# Reaching a set density of states near the Fermi level in BeGeTeC (I2_12_12_1) by adjusting the biaxial strain in the (010) plane

This section searches for the biaxial strain in the (010) plane at which BeGeTeC (I2_12_12_1) has a density of states near the Fermi level of 0.16 states/eV per atom, within 0.01 states/eV per atom. The runs use PBEsol in VASP. Results are available for -1.5, 0, +1.5 and +3 %, and nowhere in between.

A first calculation at +3 % yields 0.22 states/eV per atom.

Starting from an end of the range produced a value that was too high, so all remaining candidates lie on one side. Next in line is 0 %, with a result of 0.16 states/eV per atom.

With the target of 0.16 states/eV per atom met within the tolerance, the search ends.